# Isotropic strain needed to reach a target shortest interatomic distance in BAs (zinc blende)

We look for the isotropic strain at which the shortest interatomic distance of BAs (zinc blende) equals 2.119 Å, allowing a tolerance of 0.002 Å. The answer comes from calculations with PBEsol in the unnamed plane-wave code. Calculations are available only at the following settings: -0.55, 0, +1.8, +2.4 and +2.6 %.

The search starts at 0 %, and the value there is 2.065 Å. Because stretching the lattice lengthens the bonds, a result that is too low tells us which side to search on. The next run uses +2.4 % and gives 2.114 Å. Drawing a straight line through the last two points gives about +2.64 % for the target. The nearest setting we can use is +2.6 %. It gives 2.118 Å. That result is close enough to the target of 2.119 Å, and no further runs are needed.